This part of the report searches 10 point defects in crystals that contain hafnium for one with a gap between filled and empty levels of 1.14 eV, within 0.20 eV, and the gap between filled and empty levels of each candidate is calculated in turn with PBEsol in Quantum ESPRESSO 7.5. The change in volume per atom of each candidate is already known from earlier calculations and is listed in the table below.

| candidate | crystal structure | defect | change in volume (%) |
|---|---|---|---|
| BaSrHf2O6 | Cmmm | 16.7% N | 2.04 |
| BaSr2Hf3O9 | P4/mmm | P-doped, cell of 30 atoms | 4.29 |
| HfTi3O8 | P2 | 12.5% F | 2.43 |
| ZrHfO4 | I-4m2 | 12.5% F | 1.69 |
| ZrHfTi2O8 | Pm | P-doped, cell of 24 atoms | -1.99 |
| Zr3HfO8 | I-42m | Ti-doped, cell of 24 atoms | -0.64 |
| HfPdSi | Pnma | Ag-doped, cell of 24 atoms | 0.73 |
| HfTi2O6 | C2 | Zr-doped, cell of 36 atoms | 0.10 |
| ZrHf3O8 | Pmm2 | Si-doped, cell of 24 atoms | -1.00 |
| HfSi3O8 | C2/m | 6.25% N | 0.58 |

The choice of candidates was guided by earlier results for point defects in crystals that contain hafnium, which show that those with a larger change in volume per atom mostly have a smaller gap between filled and empty levels. The search begins with Ti-doped Zr3HfO8, for which the calculation gives 3.36 eV. Because the last result is too high, ZrHfO4 with 12.5% F was taken next, as its change in volume per atom of 1.69 % is larger, and the calculation gives 0.00 eV. A linear estimate from the last two results places the target near a change in volume per atom of 0.90 %. Among the candidates left, Ag-doped HfPdSi is closest at 0.73 %, and its result is 0.00 eV. The value is below the target, so the search moves to a candidate with a smaller change in volume per atom. This is Zr-doped HfTi2O6, whose change in volume per atom is 0.10 %, and it gives 3.83 eV. From a linear estimate based on the last two results, the target lies at a change in volume per atom of about 0.54 %. I therefore chose HfSi3O8 with 6.25% N, the nearest remaining candidate with 0.58 %, which gives 1.11 eV. This meets the target of 1.14 eV within the tolerance, so the search ends with this crystal after five runs.